## Finding a wanted minimum direct gap among crystals of space group Cmmm that contain oxygen

This section looks for a minimum direct gap of 2.434 eV among 12 crystals of space group Cmmm that contain oxygen, with a tolerance of 0.060 eV. Calculations use PBEsol in SIESTA and are done one by one.

Earlier calculations give the mean nearest-neighbour distance for each candidate. These values are listed below.

| candidate | mean nearest-neighbour distance (Å) |
|---|---|
| Sr3ZrSn2O9 | 2.21 |
| TaNbO5 | 1.91 |
| MgZn3O4 | 2.11 |
| YNbO4 | 2.02 |
| ScPO4 | 1.77 |
| SnSiO4 | 1.85 |
| ZrSiO4 | 1.86 |
| ZrGe3Sn2O9 | 2.06 |
| Ca3ZrSn2O9 | 2.14 |
| W2MoO9 | 1.90 |
| BaSrZr2O6 | 2.22 |
| LiGaO2 | 1.89 |

Among crystals of space group Cmmm that contain oxygen, earlier results link a larger mean nearest-neighbour distance to a larger minimum direct gap in most cases. We use this to choose. ZrSiO4 is calculated first. The minimum direct gap is 1.261 eV. This is too low. A crystal with a larger mean nearest-neighbour distance is next: MgZn3O4, with 2.11 Å. It gives 1.491 eV. To bring the value up, a crystal with a larger mean nearest-neighbour distance is chosen. This is Sr3ZrSn2O9 (2.21 Å), which gives 2.579 eV. This is too high. A crystal with a smaller mean nearest-neighbour distance is next: Ca3ZrSn2O9, with 2.14 Å. It gives 2.470 eV. This crystal matches the target. No further candidates are needed.